The task is to find which of 9 films that contain beryllium has an ionisation energy of 7.0 eV, within 0.1 eV. The ionisation energy is calculated for one candidate at a time with LDA in GPAW 26.7.0. Prior to these calculations, all structures had been relaxed using PBE. The table below lists the band gap of the candidates, taken from previous calculations.

```
candidate	crystal structure	film	band gap (eV)
Be3Se2S(11-20)	–	11 Å, S at the surface	4.3
BeGeAsP(11-20)	R3m	7.6 Å	0.3
ZnBeO2(11-20)	P3m1	8.9 Å	2.3
Be3Se2O(11-20)	–	11 Å, O at the surface	3.1
BeCdHgTe3(11-20)	P3m1	8.9 Å	1.2
ZnBe3TeSe2S(010)	Cm	3.8 Å	1.7
ZnBe3O4(010)	Amm2	6.8 Å	0.4
BeO(100)	P4_2/mnm	7.0 Å	6.6
BeSe(11-20)	–	11 Å, Se at the surface	4.2
```

Earlier results for films that contain beryllium show that those with a larger band gap mostly have a higher ionisation energy. This trend guides the choice of candidates here.

The first calculation, for ZnBeO2(11-20), yielded 6.3 eV. The result falls short of the target. The next candidate is therefore BeSe(11-20), whose band gap is larger at 4.2 eV. Its result was 6.2 eV. Against expectation, BeSe(11-20) gave a result further from the target. The band gap does not account for everything, and the search goes on. As the value is too low, the search moved to a larger band gap, choosing BeO(100) (6.6 eV). The calculation gave 7.0 eV. This identifies the crystal in question, and no further candidates were examined.